The question is which biaxial strain in the (0001) plane gives PdTeSe (P3m1) a volume per atom of 21.85 Å³, within 0.04 Å³. Runs at several settings with PBE+D3(BJ) in GPAW answer it. For reference, the available settings are -1.5, 0, +1.5 and +3 %, and no others.

We begin at +1.5 %, which gives 21.62 Å³. It is known that stretching a crystal usually gives it more volume. With the current value too low, the next setting to try is +3 %, which yields 21.85 Å³. This lies within the tolerance, so the search ends after two runs.